### Finding the biaxial strain in the (0001) plane that gives Al2In2AsP3 (R3m) a target volume per atom

The aim of this search is to find the biaxial strain in the (0001) plane at which the volume per atom of Al2In2AsP3 (R3m) reaches 23.83 Å³, within 0.05 Å³. Each run is a SevenNet-0 calculation in SevenNet. No run can be made at settings other than -3.6, -2.4, -1.2 and 0 %.

The first run, at 0 %, gives 24.22 Å³.

The current result is too high. Since stretching a crystal usually gives it more volume, the next setting is chosen on the side that corrects this, which is -1.2 %. It gives 23.86 Å³. That is close enough to the target of 23.83 Å³, and the search stops after two runs.